How the thickness of a film with (001) faces sets the band gap of CaSO4 (Cmcm)

Using r2SCAN in GPAW, we will search for the thickness of a film with (001) faces at which the band gap of CaSO4 (Cmcm) comes to 5.620 eV, allowing a deviation of 0.040 eV. Before you choose, check which settings are available. The calculations exist only for 3.5, 7, 10.5 and 14 Å.

Our first try is at 10.5 Å, and it gives 6.332 eV. Too high so far. One run is not enough to tell the direction, so the next calculation is at 14 Å, giving 6.379 eV. The result got worse, which means the direction was wrong. A run at 3.5 Å, on the other side, gives 5.619 eV. Here the result matches the target of 5.620 eV within the tolerance, and the search ends.